Using SIESTA 5.4.2 with vdW-DF, I went through 9 crystals that contain lithium one at a time to find one with an effective electron mass of 0.642 mₑ, within 0.020 mₑ. For each candidate, the band gap from earlier calculations is as follows.

```
candidate,band gap (eV)
Li3Ag2F5 (Immm),1.546
Li8Ge2SO7 (Pm),2.587
Li4GeS4 (Cmcm),1.843
NaLiI6O16 (P-4),2.313
NaLi2Ag2F5 (Imm2),1.195
LiTaO3 (R3c),3.762
Li2TaNbO6 (R-3),2.634
Li4GeS3O (Cmc2_1),1.606
Na2LiAg2F5 (Imm2),1.149
```

Past results on crystals that contain lithium point one way. A larger band gap usually comes with a larger effective electron mass, and that helps decide what to try. I started with Li8Ge2SO7, which gives an effective electron mass of 0.562 mₑ. Too low. Going to a larger band gap, I picked Li2TaNbO6 (2.634 eV), which gives 0.637 mₑ. This crystal fits the target of 0.642 mₑ. The search ends here.